The target is a mean nearest-neighbour distance of 2.7502 Å for Cd2TeSe (P3m1), with a tolerance of 0.0010 Å. We vary the biaxial strain in the (0001) plane and calculate each setting with PBE in CP2K. Keep in mind that calculations can be run only at 0, +0.75, +1.5 and +2.25 %, so the answer has to be one of these settings.

Our starting point is +0.75 %, which gives 2.7464 Å.

The result so far is too low, and stretching a crystal usually moves its atoms apart. On that basis the search continues with +1.5 %, which returns 2.7528 Å.

Settings +0.75 % and +1.5 % bracket the target of 2.7502 Å, but neither result lies within the tolerance, and there is no available setting between them. The best we can report is +1.5 %, which gave 2.7528 Å. Linear interpolation between the two places the target at about +1.20 %.